**Which biaxial strain in its plane gives InSe (single layer) the wanted electron affinity**

Target: an electron affinity of 4.659 eV for InSe (single layer), within 0.020 eV. The biaxial strain in its plane is varied. Runs use PBE in Quantum ESPRESSO 7.5. Runs are available only at -1.5, -0.75, 0, +0.75 and +1.5 %.

First run: 0 %, giving 4.577 eV.

This is below the target. To find the direction, a second run is made at -1.5 %. It gives 4.405 eV.

By a straight line through the last two results, the target lies near +0.72 %. So the next run is at +0.75 %. It gives 4.663 eV.

That is close enough to 4.659 eV. Search done after three runs.